Using r2SCAN in VASP 6.6.1, we determine at which share of In replaced by Al the volume per atom of InSb (zinc blende) comes to 30.862 Å³, within 0.300 Å³. Calculations are available only at the following settings: 0, 25, 50, 75 and 100 %.

Run one is made at 25 %. It gives 33.667 Å³. The value is above the target. One run alone does not show the direction, so we try 0 % next and obtain 35.257 Å³. From the last two runs, a linear estimate places the target at roughly 69 %. The next run is at 75 %, the closest available setting, and yields 30.846 Å³. Since this lies within the tolerance, the search is finished.